To find the pressure giving ZrHfAl4C5 (R3m) a mean nearest-neighbour distance of 2.0741 Å (tolerance 0.0010 Å), a series of PET-OMAD-S calculations was run in UPET. Permitted settings for the runs: 0, 1.5, 3, 4.5 and 6 GPa.

At 0 GPa, the calculated value is 2.0801 Å. The last value is too high. Because pressure usually brings the atoms closer together, the search moves to 1.5 GPa. The result there is 2.0745 Å. The result is within the tolerance, so no further runs are needed. Total: two runs.